Tuning the volume per atom of NiAsSe (P2_13) by pressure

For NiAsSe (P2_13), the pressure is varied until the volume per atom comes to 16.0 Å³ within 0.1 Å³. Method: PBE, program: VASP. The available settings are limited to 0, 4, 8 and 16 GPa.

The search begins at 0 GPa, which gives 16.9 Å³. Result so far: too high. It is known that pressure lowers the volume per atom. Accordingly, 8 GPa was run next and gave 15.8 Å³. Bracketed by 0 GPa and 8 GPa, the target is next sought at 4 GPa: 16.3 Å³. Neither 4 GPa nor 8 GPa gives a result within the tolerance, although the target of 16.0 Å³ lies between their results and no setting exists between the two. Closest result: 15.8 Å³, for 8 GPa. The target would be reached at about 6.4 GPa on a straight line between the two results.

The runs described above are tabulated below in order of execution.

| pressure (GPa) | volume per atom (Å³) |
|---|---|
| 0 | 16.9 |
| 8 | 15.8 |
| 4 | 16.3 |